Question: which of 15 films with (100) faces that contain sulfur has an electron affinity of 1.450 eV, within 0.080 eV? The electron affinity is calculated with PBEsol in GPAW, one candidate at a time. Table: band gap for each candidate, from earlier calculations.

```
candidate,crystal structure,film,band gap (eV)
KLiZnS2(100),I-4m2,7.8 Å,2.603
BaCu2S2(100),I4/mmm,7.7 Å,0.442
TiAg4S4(100),I-42m,8.8 Å,0.524
SrCu2SiS4(100),I-42m,12.3 Å,1.554
In2CuPS2(100),I-4m2,4.0 Å,0.830
Sn2SeS(100),Pmn2_1,6.2 Å,0.624
KHS(100),P2_1/m,8.4 Å,2.997
Zn2HgSeS2(100),Imm2,3.9 Å,2.016
LiGaSeS(100),Pmn2_1,9.7 Å,1.959
CuSbS2(100),Pnma,6.0 Å,0.247
ZnCd2SeS2(100),Imm2,6.1 Å,1.791
CuAgAs2S2(100),Pmn2_1,5.7 Å,1.007
Cd2HgSe2S(100),Imm2,8.5 Å,1.087
CsTlP2S6(100),Imm2,7.1 Å,1.751
TlS(100),I4/mcm,11.5 Å,0.864
```

Since earlier results for films with (100) faces that contain sulfur mostly pair a larger band gap with a smaller electron affinity, the search is guided by the band gap.

1. Starting with SrCu2SiS4(100), the calculation gives 3.263 eV.
2. Too high, so next a crystal with a larger band gap: KLiZnS2(100), at 2.603 eV. It gives 2.804 eV.
3. Since the value is too high, the next candidate has a larger band gap: KHS(100), with 2.997 eV. Result: 1.436 eV.

This matches the target of 1.450 eV, so this crystal is the one sought. The search ends after three runs.